### Search for a prescribed band gap among crystals that contain selenium

PBEsol calculations in ABINIT 10.8.3, one candidate at a time, are used to find which of 9 crystals that contain selenium reaches a band gap of 0.407 eV within 0.080 eV. The table gives the known mean atomic mass of every candidate.

| candidate | structure | mean atomic mass (u) |
|---|---|---|
| LiSiBSe4 | I-4 | 51.7 |
| LiIn2CuSe4 | I-4 | 77.0 |
| Sr2MgWSe6 | I4/m | 85.7 |
| Ta2Se5 | Pmmn | 108.1 |
| HgSe | zinc blende | 139.8 |
| Mg4Se3S | Pm-3m | 45.8 |
| Mg7ZnSe8 | Cmmm | 54.2 |
| Ti2GaSeS2 | C2 | 51.4 |
| TaVSe5 | I4mm | 89.5 |

The choice is guided by earlier results for crystals that contain selenium: those with a higher mean atomic mass mostly have a smaller band gap. Mg4Se3S is tried first, with a band gap of 1.894 eV. The value is too high. TaVSe5, with a higher mean atomic mass (89.5 u), gives 0.000 eV. Linear estimation suggests a mean atomic mass of about 80.1 u. Among those left, LiIn2CuSe4 (77.0 u) is closest, with a result of 0.452 eV. The search stops here: this is the crystal sought.